## Searching crystals that contain gallium for a wanted band gap

The question was which of 14 crystals that contain gallium had a band gap of 1.626 eV, within 0.070 eV. We calculated the band gap one candidate at a time, with r2SCAN in the unnamed code.

Earlier calculations gave the mean nearest-neighbour distance of each candidate. The table lists them.

```
candidate,structure,mean nearest-neighbour distance (Å)
Al4GaAs4P,R3m,2.4298
Al2Ga2InP5,Imm2,2.3885
GaInSbAs,Cm,2.5700
GaInSbAs,Pmm2,2.5905
Ga3SbAs2,P3m1,2.4834
NbGaCu4O8,I-4m2,1.8785
Al2Ga3Sb5,Imm2,2.6588
GaIn2B3P3N3,P31m,1.8067
Ti6GaSiB,P-6,2.4936
Al2Ga3InAs4P2,P1,2.4143
LaAl2GaO6,R3,1.9565
AgGaS2,Amm2,2.4366
Al3GaInN5,R3m,1.9174
AlGaIn2AsP3,P1,2.4274
```

Earlier results for crystals that contain gallium showed a pattern. Those with a larger mean nearest-neighbour distance mostly had a smaller band gap. This guided the choice.

The search began with AgGaS2, which gave 0.000 eV.

This was too low. We picked LaAl2GaO6, with a smaller mean nearest-neighbour distance of 1.9565 Å. The result was 4.746 eV.

This was too high. We picked Al4GaAs4P, with a larger mean nearest-neighbour distance of 2.4298 Å. The result was 1.629 eV.

The crystal matched the target. We stopped here.